This section determines the strain along [010] under uniaxial stress at which TiSi (Cmmm) attains a Fermi velocity of 4.557 ×10⁵ m/s, within 0.020 ×10⁵ m/s, using PBE calculations carried out in FLEUR. The crystal structures had been relaxed beforehand with PBEsol. Calculations are available at -3, -1.5, 0 and +3 % and at no other settings.

We begin at 0 %, where the calculation yields 4.471 ×10⁵ m/s. With only one value, and that one below the target, the direction of the next step is not yet known. A run at +3 % is therefore added, giving 4.272 ×10⁵ m/s.

Drawing a straight line through the two latest points, one expects the target at roughly −1.3 %. At −1.5 %, the nearest setting available, the calculation gives 4.564 ×10⁵ m/s. That is close enough to the target of 4.557 ×10⁵ m/s, so no further run is needed.